Crystals that contain zinc: matching a target effective hole mass

Among 10 crystals that contain zinc, one with an effective hole mass of 0.330 mₑ is sought. The tolerance is 0.050 mₑ. Candidates are calculated one after the other with LDA in GPAW. The crystal structures were relaxed beforehand with PBE+D3(BJ). For each candidate, the band gap is known from previous calculations. The table collects these values.

| candidate | structure | band gap (eV) |
|---|---|---|
| Zn2PI | R3m | 0.67 |
| ZnSn3O4 | Pmm2 | 0.55 |
| ZnSnO2 | P4mm | 1.41 |
| ZnPb2I6 | P3m1 | 1.27 |
| MgZnBr4 | P2/m | 3.04 |
| ZnPb3O4 | P4mm | 1.51 |
| Mg2ZnCl6 | C2/m | 4.41 |
| MgZnCl4 | P2/m | 4.05 |
| ZnSnS2 | Cm | 0.95 |
| MgZnI4 | P2/m | 1.82 |

Among crystals that contain zinc, a larger band gap mostly goes with a larger effective hole mass. Earlier results show this. The choice of candidate follows from it. The first candidate is Mg2ZnCl6. Its effective hole mass comes out at 1.498 mₑ. That is too high. The next candidate has a smaller band gap. It is ZnPb3O4, with a band gap of 1.51 eV. It gives 2.051 mₑ. With ZnPb3O4, the result drifted away from the target. So the band gap is only a rough guide. The search goes on. Since the value is too high, the next candidate is Zn2PI, with a smaller band gap of 0.67 eV. Its result is 0.208 mₑ. This lies below the target. The search moves to a larger band gap. The candidate is ZnSnS2 (0.95 eV), and it gives 0.321 mₑ. It matches the target of 0.330 mₑ. The search stops after four runs.